Here the question is which of 9 point defects in crystals that contain sulfur reaches a change in volume per atom of 3.93 %, give or take 0.30 %. The change in volume per atom is computed for one candidate at a time, with optB88-vdW in CP2K 2026.2. The following table collects the distance to the site's neighbours of the candidates, as obtained in earlier calculations.

| candidate | crystal structure | defect | mean distance to neighbours (Å) |
|---|---|---|---|
| PtSeS | P3m1 | 25% P | 2.4096 |
| TaWSeS3 | P3m1 | 16.7% Sb | 3.0276 |
| TiSnS4 | P-3m1 | 6.25% As | 2.6197 |
| Se5S | P1 | 4% Sb | 2.6927 |
| BaAu2SnS4 | C222_1 | In-doped, cell of 32 atoms | 2.5270 |
| WTeS | P-3m1 | As-doped, −2.25% biaxial strain in the (0001) plane, cell of 24 atoms | 2.5813 |
| TaWS4 | P-6m2 | Nb-doped, cell of 24 atoms | 2.4851 |
| ReMo3S8 | Imm2 | 12.5% Sb | 2.7800 |
| HfS2 | CdI2 type | 8.33% N, +3% biaxial strain in the (0001) plane | 2.0562 |

Among point defects in crystals that contain sulfur, a larger distance to the site's neighbours has mostly gone with a larger change in volume per atom in earlier results. This guides which candidate to try next. We start with As-doped WTeS, which gives -1.52 %. The result is too low. Going to a larger distance to the site's neighbours leads us to TaWSeS3 with 16.7% Sb (distance to the site's neighbours 3.0276 Å), with a result of 3.84 %. This crystal therefore meets the target of 3.93 %, and the search is complete.